**Tuning the minimum direct gap of Mg2Cd2Te3Se (Fmm2) by biaxial strain in the (001) plane**

At which biaxial strain in the (001) plane the minimum direct gap of Mg2Cd2Te3Se (Fmm2) reaches 2.495 eV, within 0.007 eV, is determined below by a series of GLLB-SC calculations in GPAW. The calculations used structures previously relaxed with PBEsol. The available runs are restricted to the settings 0, +0.8, +1.6 and +2.4 %.

The initial run is made at 0 % and gives 2.646 eV.
Because the initial run was made at the extreme setting and its value was too high, the search could continue in one direction only. At +0.8 % the value is 2.644 eV.
Moving further in the same direction, to +1.6 %, gives 2.576 eV, since the previous step was insufficient.
The last two results, joined by a straight line, reach the target at roughly +2.55 %. At +2.4 %, the nearest available setting, the result is 2.499 eV.
This meets the target within the tolerance, and the search is concluded.

Listed in chronological order, the runs were as follows.

| strain (%) | minimum direct gap (eV) |
|---|---|
| 0 | 2.646 |
| 0.8 | 2.644 |
| 1.6 | 2.576 |
| 2.4 | 2.499 |